### Screening of crystals that contain zinc for a target band gap

Target: a band gap of 1.62 eV, within 0.10 eV, among 10 crystals that contain zinc. Each candidate is calculated in turn with HSE06 in VASP 6.6.1. A separate LDA relaxation preceded these calculations. The mean atomic mass of each candidate is already known and is listed below.

| candidate | mean atomic mass (u) |
|---|---|
| K2Zn3TeN2 (P6/mmm) | 54 |
| Zn2Cd2Te3Se (R3m) | 102 |
| Sr2ZnWO6 (P2_1/c) | 52 |
| ZnCdO2 (P-4m2) | 52 |
| Zn2SiGeN4 (Pc) | 36 |
| Ca2ZnWO6 (P2_1/c) | 43 |
| ZnSe (zinc blende) | 72 |
| Zn5Se2S3 (R3m) | 58 |
| Zn2AsBr (R3m) | 71 |
| ZnCdTe2 (P-4m2) | 108 |

Among crystals that contain zinc, a higher mean atomic mass has mostly gone with a smaller band gap in earlier results. The choice is guided by this. The search starts with Zn2AsBr, for which a band gap of 0.28 eV is obtained. Too low. Next comes Ca2ZnWO6, whose mean atomic mass is lower (43 u). Result: 4.43 eV. A linear estimate from the last two results places the target near a mean atomic mass of 62 u. The closest remaining candidate, Zn5Se2S3 at 58 u, gives 2.87 eV. The search ends without a match. From the results so far and the rule of the search, the wanted crystal should have a mean atomic mass between 58 u and 71 u, but none of the untried candidates falls in that range. The closest result was that of Zn5Se2S3, at 2.87 eV.